We search among 8 crystals of three elements for one whose minimum direct gap equals 3.9 eV to within 0.2 eV. Each candidate is calculated in turn, using rMS-RPBEl in VASP 6.6.1. Earlier calculations give the formation energy of each candidate, and these values are listed in the table below.

```
candidate  structure  formation energy (eV/atom)
HfGeO4          Cmmm                      −2.356
AlBN2           P3m1                      −0.821
Be5CdTe6        P31m                      −0.402
MgCdS2          P3m1                      −0.992
Ca2SiO4       I4/mmm                      −2.751
MgHgS2          P3m1                      −0.731
Sr2SiO4       I4/mmm                      −2.647
InBN2           P3m1                       0.335
```

Earlier results for crystals of three elements show that those with a higher formation energy mostly have a smaller minimum direct gap. This trend guides the choice of which candidate to try next. For the first candidate, HfGeO4, the minimum direct gap is found to be 1.9 eV. Since the value lies below the target, we turn to a crystal with a lower formation energy, namely Ca2SiO4 with −2.751 eV/atom, and obtain 5.6 eV. Drawing a straight line through the two latest results, we expect the target near a formation energy of −2.570 eV/atom. The closest remaining candidate is Sr2SiO4 (−2.647 eV/atom), which yields 5.0 eV. At this point the search comes to an end without finding the crystal it was after. Both the guiding rule and the earlier results indicate a formation energy between −2.647 eV/atom and −2.356 eV/atom, but among the candidates not yet tried there is none whose formation energy lies between these bounds. The closest of the computed values was that of Sr2SiO4, namely 5.0 eV.